For TaCo2Ru (P4/mmm), the strain along [100] under uniaxial stress is sought at which the maximum zone-centre phonon frequency without LO shift equals 257 cm⁻¹ to within 1 cm⁻¹. The maximum zone-centre phonon frequency without LO shift is calculated with PBEsol using SIESTA. The accessible settings are limited to -1.2, 0, +1.2 and +2.4 %, and the answer is therefore confined to these values.

The first run, at 0 %, gave 254 cm⁻¹.
As the value is too low and the direction is not yet known, a second point was calculated at +2.4 %. The result was 238 cm⁻¹.
The direction taken was wrong. The next calculation, at -1.2 % on the other side, gave 257 cm⁻¹.
The result agrees with the target of 257 cm⁻¹ within the tolerance, so no further runs are needed. The search took three runs.